The search looks among 8 crystals of space group Imm2 for one with a mean nearest-neighbour distance of 2.8972 Å, within 0.0300 Å. Each candidate is calculated in turn with PET-MAD-S 1.6 in UPET 0.3.1.

The mean atomic mass of each candidate is already known. It is listed below.

```
candidate     mean atomic mass (u)
La3Ag2Au2Sn4                 136.5
Si2GeSnO8                     31.3
AlIn2AsN2                     59.9
Tl2MoB2                      105.3
HfTaW2Mo2                    153.2
In2Sb2Te3Se3                 109.3
Zn4CdSe4S                     72.2
BiSbTe2Se                    133.0
```

In crystals of space group Imm2, the mean atomic mass and the mean nearest-neighbour distance mostly rise together, as earlier results show. Those with a higher mean atomic mass thus tend to have a larger mean nearest-neighbour distance. This guided the search.

1. AlIn2AsN2 is calculated first. Its mean nearest-neighbour distance comes out as 2.0802 Å.
2. The value is too low. The search moves to a higher mean atomic mass. BiSbTe2Se, with 133.0 u, gives 3.0371 Å.
3. By a linear estimate, the target lies at a mean atomic mass of about 122.3 u. The nearest candidate left is In2Sb2Te3Se3 (109.3 u). It gives 2.8991 Å.

The crystal meets the condition. The search took three runs.